Debye temperature as the selection criterion among crystals of space group Fd-3m

This search looked for a Debye temperature of 675.40 K, within 10.00 K, among 12 crystals of space group Fd-3m. The Debye temperature was computed candidate by candidate with r2SCAN in VASP 6.6.1. For all candidates, the mean atomic mass was known beforehand:

| candidate | mean atomic mass (u) |
|---|---|
| TaW | 182.4 |
| Co | 58.9 |
| TiS2 | 37.3 |
| NbW | 138.4 |
| TiO2 | 26.6 |
| WS2 | 82.7 |
| MnO2 | 29.0 |
| SnO2 | 50.2 |
| ZrS2 | 51.8 |
| Nb | 92.9 |
| SnTe2 | 124.6 |
| HfS2 | 80.9 |

For crystals of space group Fd-3m, earlier results indicated that the Debye temperature was mostly lower when the mean atomic mass was higher. Candidates were picked on that basis. For WS2, the first candidate, the result was 335.84 K. Too low. A lower mean atomic mass was sought, and TiO2, at 26.6 u, gave 669.63 K. With this result inside the tolerance, the crystal was identified and no further candidates were examined. The search used two runs.